## Search over biaxial strain in the (010) plane for a target band gap in B5P3N2 (Imm2)

The question here is at which biaxial strain in the (010) plane the band gap of B5P3N2 (Imm2) reaches 1.61 eV, within 0.01 eV. We answer it with calculations using HSE06@PBE in GPAW. All crystal structures were first relaxed with PBE, and the calculations were then done on those structures. Calculations are available only at the following settings: 0, +1, +2 and +3 %.

The first run, at +1 %, gives 1.50 eV.

This value is too low. With only one run we cannot tell in which direction to move, so we try +3 % next and get 1.61 eV.

This is within the tolerance, so the search stops here.